This section asks which pressure gives GeSb2Te2Se2 (R-3m) a mean nearest-neighbour distance of 2.8602 Å, within 0.0020 Å, and answers it with PBEsol calculations in VASP. Calculations can be done at 0, 0.5, 1 and 2 GPa and at no other setting.

At 1 GPa, the first run gives 2.8653 Å. It is known that pressure usually brings the atoms closer together. With the current value too high, the search continues at 2 GPa, which yields 2.8557 Å. Both 1 GPa and 2 GPa miss 2.8602 Å, although the target lies between their results and no setting exists between them. The best available choice is 2 GPa, which gives 2.8557 Å. A linear estimate puts the crossing near 1.53 GPa.